Calculations with PBEsol in VASP are used to establish the share of Ni replaced by Zn that gives MnNi6Pd (P4/mmm) a lattice parameter a of 3.545 Å, to within 0.004 Å. Calculations are available only at the settings 0, 4.17, 8.33 and 16.67 %.

Starting at 8.33 %, the calculation yields 3.576 Å.

The value is above the target, and the direction of change is not yet known, so 16.67 % is tried next. It gives 3.616 Å.

A straight line through the last two runs reaches the target at about 1.9 %. The nearest available setting, 0 %, gives 3.546 Å.

Agreement with the target within the tolerance is reached, and the search is closed, three runs having been made.